At which biaxial strain in the (001) plane does the volume per atom of Mo2N (I4_1/amd) come to 12.395 Å³, within 0.020 Å³? I answered this with calculations using MACE-MPA-0 in MACE. Only -2, -1, 0, +1 and +2 % can be used as settings.

A first run at 0 % results in 12.294 Å³.

At this point the result was too low. It is known that stretching a crystal usually gives it more volume, so the next run used +1 % and gave 12.398 Å³. That is close enough to the target of 12.395 Å³, and no further runs were needed.